The question for this entry: at which strain along [001] under uniaxial stress does the density of ZrTiMo2Si4 (Pmm2) reach 5.885 g/cm³, within 0.005 g/cm³? We answer it with r2SCAN calculations in VASP. Only -2, -1, 0, +1 and +2 % are available as settings for a run.

The first run, at 0 %, gives 5.833 g/cm³. The current result is too low. It helps to recall that stretching a crystal usually lowers its density. Following that, we moved to -2 %, with a result of 5.886 g/cm³. That meets the target of 5.885 g/cm³ within the tolerance, so no further runs are needed. Interpolation between our runs puts the exact value of 5.885 g/cm³ at roughly -1.96 %.